## Searching crystals that contain aluminium for a wanted Debye temperature

Goal: a Debye temperature of 355 K, within 10 K. Candidates: 13 crystals that contain aluminium. Method: PET-MAD-S 1.6 in UPET 0.3.1, one candidate per run.

From earlier calculations, the volume per atom of each candidate is known:

| candidate | structure | volume per atom (Å³) |
|---|---|---|
| GaAlAs2 | P3m1 | 22.9 |
| AlGa2AsN2 | C222_1 | 14.3 |
| AlGa2BiAs2 | I-4m2 | 25.7 |
| Mg3AlBS6 | Pmn2_1 | 19.5 |
| AlGa4P4N | Cm | 18.1 |
| TiAl3 | I4/mmm | 15.6 |
| LaAl8Cu4 | I4/mmm | 15.5 |
| Al3In3Sb4N2 | P3m1 | 25.0 |
| TiAl2Rh | P-6m2 | 15.3 |
| AlS | Pnnm | 22.9 |
| Al2InPN2 | P3m1 | 15.1 |
| Al2GaInSe6 | P-3m1 | 24.4 |
| TaAl3 | I4/mmm | 15.6 |

Among crystals that contain aluminium, earlier results link volume per atom and Debye temperature: those with a larger volume per atom mostly have a lower Debye temperature. This helps us pick. We calculate TaAl3 first. It gives 506 K. Above the target. Next candidate: Mg3AlBS6, with a larger volume per atom of 19.5 Å³. Result: 411 K. Too high. We move to a larger volume per atom and pick GaAlAs2, whose volume per atom is 22.9 Å³. This gives 349 K. So the search ends with this crystal, close enough to 355 K.